### Target band gap among crystals of three elements

Goal: a band gap of 1.9 eV, within 0.1 eV, among 8 crystals of three elements. One candidate per run, calculated with mBJ in VASP. Structure relaxation was done separately, with rev-vdW-DF2. Each candidate is listed with its known mean atomic mass:

| candidate | mean atomic mass (u) |
|---|---|
| Pb8Se5S3 (Pm) | 134.29 |
| Zn3SeC (R32) | 57.42 |
| GeSnO2 (Pma2) | 55.83 |
| MnPS3 (C2/m) | 36.42 |
| Cd3SO6 (P2_1/m) | 46.53 |
| AlB4N5 (Cm) | 14.03 |
| Zn3CO (R32) | 44.83 |
| Ge2TeS (R3m) | 76.23 |

For crystals of three elements, the band gap is mostly smaller where the mean atomic mass is higher, according to earlier results. The next candidate is chosen on this basis. Run 1: Pb8Se5S3, giving 0.9 eV. The result lies below the target, so the search moves to a lower mean atomic mass. Ge2TeS, at 76.23 u, gives 0.8 eV. The step to Ge2TeS led away from the target, which shows that mean atomic mass is only a rough guide. The search proceeds. To raise the result, MnPS3 is tried, with a lower mean atomic mass of 36.42 u. It gives 1.8 eV. The target is met by MnPS3 with 1.8 eV, after three runs.